Using the unnamed code and PBE, the elastic constant C33 of 9 crystals of space group P-6m2 is calculated candidate by candidate until one reaches 271.52 GPa within 20.00 GPa.

Here are the candidates together with their volume per atom, taken from earlier calculations.

```
candidate   volume per atom (Å³)
TaNb2N3                     10.9
HfNbN2                      11.2
CsBa2AsBr2                  42.1
Al4P2S3                     19.1
LiY6Sc                      30.2
HfTaN2                      11.2
PtRu5                       14.1
HfVN2                       10.2
TaNb2P3                     16.0
```

Earlier results for crystals of space group P-6m2 show that those with a larger volume per atom mostly have a lower elastic constant C33. This guides the choice of the next candidate.

To start, we take HfTaN2, which gives 578.53 GPa.

Too high, then. Next is Al4P2S3, whose volume per atom of 19.1 Å³ is larger, and it yields 115.50 GPa.

By a straight line through the two latest results, the target lies near a volume per atom of 16.4 Å³. Trying TaNb2P3 (16.0 Å³) gives 401.30 GPa.

After three runs, the search stops. Given the results and the guiding rule, the wanted crystal should have a volume per atom between 16.0 Å³ and 19.1 Å³, yet no candidate still untried lies in that range. Of all the crystals computed, TaNb2P3 came closest, with 401.30 GPa.